This search goes through 12 crystals of space group R3m that contain arsenic looking for an elastic constant C12 of 42 GPa within 1 GPa. The elastic constant C12 of each candidate comes from a separate PET-OMat-S+D3(BJ) calculation in UPET 0.3.1. For reference, the candidates and their formation energies from earlier calculations are:

```
candidate    formation energy (eV/atom)
Al6GaSbAs6                      -0.3287
Cd2AsBr                         -0.3316
SiPbAs2                          0.1488
InBAsP                           0.1356
AlGaSbAs                        -0.1979
Sc4CdAs4S                       -0.7846
AlGa4As3P2                      -0.3518
SnPbAs2                          0.0883
AlIn4Sb3As2                     -0.0716
GeSnAs2                          0.1186
Al4GaAs4P                       -0.4137
GePbAs2                          0.1503
```

Earlier results for crystals of space group R3m that contain arsenic show that those with a higher formation energy mostly have a lower elastic constant C12. This guides which candidate to try next.

For InBAsP, the first candidate, we get 37 GPa. We need to go up, so we try SnPbAs2, whose formation energy of 0.0883 eV/atom is lower. The calculation gives 20 GPa. The result for SnPbAs2 moved away from the target, against the rule of thumb, so formation energy is clearly not the only thing that matters. We need to go up, so we try AlGa4As3P2, whose formation energy of -0.3518 eV/atom is lower. The calculation gives 45 GPa. A straight line through the last two results puts the target at a formation energy of about -0.2990 eV/atom. Of the candidates left, Al6GaSbAs6 comes nearest with -0.3287 eV/atom, and it gives 41 GPa. This is the crystal we were looking for, and the search ends here.